## Tuning the minimum direct gap of GaInO3 (P6_3/mmc) by strain along [0001] under uniaxial stress

Calculations with PBE in CP2K were used to determine the strain along [0001] under uniaxial stress for which GaInO3 (P6_3/mmc) reaches a minimum direct gap of 1.41 eV, within 0.01 eV. The available runs are restricted to -1.5, 0, +1.5 and +3 %, and intermediate settings were not computed.

Starting at 0 %, we obtain 1.39 eV. As the result is too low and the direction is not yet known, a second run at +1.5 % followed, giving 1.34 eV. Moving the wrong way, the result called for a run on the other side, at −1.5 %, which yields 1.45 eV. The neighbouring settings −1.5 % and 0 % bracket the target of 1.41 eV, but both results fall outside the tolerance, and the search stops without a match. The nearest result is 1.39 eV at 0 %. Joining the two results by a straight line gives about −0.5 % for the target.